This search looked for a crystal among 14 crystals that contain phosphorus with a minimum direct gap of 1.30 eV, within 0.10 eV. The minimum direct gap was computed one candidate at a time, with LDA in ABINIT. Before these calculations, all structures had been relaxed with r2SCAN.

For all candidates, the mean atomic mass was already available, as shown in the table.

<table>
<tr><th>candidate</th><th>structure</th><th>mean atomic mass (u)</th></tr>
<tr><td>Ca2AuP</td><td>Heusler</td><td>77.0</td></tr>
<tr><td>Ba2AuP</td><td>Heusler</td><td>125.7</td></tr>
<tr><td>Al3SbAsP</td><td>Cm</td><td>51.4</td></tr>
<tr><td>MgSiAsP</td><td>I2_12_12_1</td><td>39.6</td></tr>
<tr><td>Al3InAs2P2</td><td>Pmm2</td><td>50.9</td></tr>
<tr><td>InP</td><td>zinc blende</td><td>72.9</td></tr>
<tr><td>ZnSiP2</td><td>P-4m2</td><td>38.9</td></tr>
<tr><td>Sr2AuP</td><td>Heusler</td><td>100.8</td></tr>
<tr><td>Ga3SbAsP</td><td>Cm</td><td>72.8</td></tr>
<tr><td>B2AsP</td><td>R3m</td><td>31.9</td></tr>
<tr><td>AlPO4</td><td>I-4</td><td>20.3</td></tr>
<tr><td>Cs4HgP2</td><td>R-3m</td><td>113.5</td></tr>
<tr><td>Al3GaInP5</td><td>R3m</td><td>42.0</td></tr>
<tr><td>RbSn2P3O12</td><td>R-3</td><td>33.8</td></tr>
</table>

The choice was guided by earlier results for crystals that contain phosphorus, in which a higher mean atomic mass was mostly found together with a smaller minimum direct gap.

First, RbSn2P3O12 was calculated, giving a minimum direct gap of 3.67 eV. The value was too high. The next candidate therefore had a higher mean atomic mass: Ca2AuP, with 77.0 u, which gave 0.35 eV. The last two results, joined by a straight line, pointed to a mean atomic mass of about 64.6 u. The next candidate was therefore Ga3SbAsP, with 72.8 u, and it gave 0.15 eV. For Ga3SbAsP, the result went the wrong way, against the rule of thumb. The mean atomic mass was therefore not the whole story, and the search continued. Because the result was too low, the search turned to a lower mean atomic mass. Al3InAs2P2, with a mean atomic mass of 50.9 u, gave 1.27 eV. This identified the crystal that had been sought, so no more candidates were checked.